The aim was to find, among 12 crystals of space group Pnma, one whose band gap is 0.710 eV to within 0.060 eV, calculating candidates one after another with rVV10 in the unnamed plane-wave code.

For each candidate the mean nearest-neighbour distance is already known from earlier calculations:

```
candidate  mean nearest-neighbour distance (Å)
Ga2Se3                                  2.4483
SeC2S2N2                                1.4790
WTe2                                    2.7907
HgO                                     2.0770
Sc2Se3                                  2.7749
BiSeBr                                  2.9066
MoSeS                                   2.4777
SnO                                     2.1629
As2Se3                                  2.5048
Bi2Se3                                  2.8435
CO2                                     1.1724
Sb2Se3                                  2.7173
```

In earlier results for crystals of space group Pnma, the band gap was mostly smaller where the mean nearest-neighbour distance was larger. The search uses this as a guide.

Starting with As2Se3, we obtain 0.467 eV. Too low, so a smaller mean nearest-neighbour distance was needed next. Ga2Se3, with a mean nearest-neighbour distance of 2.4483 Å, yields 0.710 eV. This is within the tolerance, so the crystal sought has been found after two runs.